### Which of the crystals of space group P1 has the target effective electron mass?

The aim is to find, among 14 crystals of space group P1, one whose effective electron mass is 0.238 mₑ to within 0.040 mₑ. Each candidate is calculated in turn with r2SCAN, using the unnamed code. We took structures that had already been relaxed with PBEsol. We already have the band gap for all candidates from earlier calculations. Here they are:

| candidate | band gap (eV) |
|---|---|
| LaYSiGeO7 | 5.0 |
| MgZn3Si4N8 | 4.0 |
| Mg3ZnSi4N8 | 4.3 |
| ZrHf2Si3N8 | 3.1 |
| LuScSiGeO7 | 5.2 |
| Ga3In2AsN4 | 0.6 |
| Mg4Si2GeSnN8 | 3.2 |
| ScAlGa4In2O12 | 2.9 |
| Zn4AsPH2O10 | 3.4 |
| Zn10Te3SeS6 | 2.1 |
| TaNb3O10 | 3.1 |
| Ge2SnTe2Se | 0.4 |
| Si8GeSn3 | 0.5 |
| Zn10TeSe3S6 | 2.3 |

Past results for crystals of space group P1 point the way: a larger band gap has mostly come with a larger effective electron mass, and the choice follows from that.

The search begins with LaYSiGeO7. Its effective electron mass is 0.511 mₑ.

The value lies above the target, and MgZn3Si4N8, whose band gap of 4.0 eV is smaller, is tried next. The result is 0.340 mₑ.

Drawing a straight line through the last two points, the target should sit at a band gap near 3.4 eV. The closest remaining candidate is Zn4AsPH2O10 at 3.4 eV, which gives 0.400 mₑ.

The result for Zn4AsPH2O10 moved away from the target, against the rule of thumb, so the band gap is clearly not all that counts. We carry on with the search. Being too high, this points towards a smaller band gap. The candidate ZrHf2Si3N8, with a band gap of 3.1 eV, gives 1.042 mₑ.

The step to ZrHf2Si3N8 went against expectations and away from the target. The band gap alone does not decide the outcome, and we continue from here. Being too high, this points towards a smaller band gap. The candidate Ge2SnTe2Se, with a band gap of 0.4 eV, gives 0.211 mₑ.

That fits the target of 0.238 mₑ, so this crystal is the answer.